Finding the biaxial strain in the (001) plane that gives RbH (rock salt) the wanted volume per atom

Our question is this: which biaxial strain in the (001) plane brings the volume per atom of RbH (rock salt) to 27.09 Å³, to within 0.05 Å³? To find out, we run calculations with PET-MAD-S 1.6 in UPET. The available settings are -0.75, 0, +0.75 and +1.5 %, and runs can only be done at these values.

Our first run is at −0.75 %. It gives 26.35 Å³. The value so far is too low. Since stretching a crystal usually gives it more volume, the next run uses +0.75 %, and it gives 27.07 Å³. This result is within the tolerance, and we are done after two runs.